## Searching among point defects in crystals that contain platinum for a target defect formation energy

The task is to find which of 8 point defects in crystals that contain platinum has a defect formation energy of 1.237 eV, within 0.100 eV. The defect formation energy is calculated one candidate at a time with LDA in the unnamed code. From earlier calculations, the outward shift of the neighbours of each candidate is already known:

| candidate | crystal structure | defect | mean outward shift of neighbours (Å) |
|---|---|---|---|
| Fe3CoNiPt | P3m1 | Co-on-Fe antisite (next to 3 Co, 6 Fe, 3 Ni and 2 Pt), cell of 36 atoms | -0.002 |
| PdPtSiGe | Pm | Ge vacancy (next to 2 Pd, 4 Pt and 2 Si), cell of 31 atoms | -0.033 |
| Cu4Pt | R-3m | Cu vacancy (next to 9 Cu and 3 Pt), cell of 34 atoms | -0.018 |
| BaPtP | P2_13 | Ba vacancy, cell of 23 atoms | -0.022 |
| MnCoNi3Pt3 | P-4m2 | Pt-on-Ni antisite (next to 2 Co, 2 Mn, 2 Ni and 6 Pt), cell of 32 atoms | 0.041 |
| HgPt2Se3 | P-3m1 | Hg vacancy, cell of 35 atoms | 0.025 |
| Pt2SiGe | Pmc2_1 | Pt vacancy (next to 4 Ge, 4 Pt and 2 Si), cell of 31 atoms | -0.097 |
| Nb2PtIrMo4 | Pm | Nb vacancy (site 1 of 2), cell of 31 atoms | -0.058 |

Earlier results for point defects in crystals that contain platinum show that those with a larger outward shift of the neighbours mostly have a lower defect formation energy. That gives a sensible way to choose which candidate to try.

Starting with the Co-on-Fe antisite in Fe3CoNiPt, the calculated defect formation energy is -0.067 eV.

This is less than the target, which points toward a smaller outward shift of the neighbours. The Nb vacancy in Nb2PtIrMo4, with -0.058 Å, gives 3.038 eV.

The last two results, joined by a straight line, reach the target at an outward shift of the neighbours near -0.026 Å. The Ba vacancy in BaPtP is the nearest remaining candidate, at -0.022 Å, and comes out at 3.069 eV.

This time the rule of thumb failed: the Ba vacancy in BaPtP ended up further from the target. Clearly there is more to it than the outward shift of the neighbours, but the search continues. Since the result lies above the target, the next candidate has a larger outward shift of the neighbours. It is the Cu vacancy in Cu4Pt, at -0.018 Å, and it gives 1.266 eV.

This crystal is the answer, since its result is within the tolerance of the target.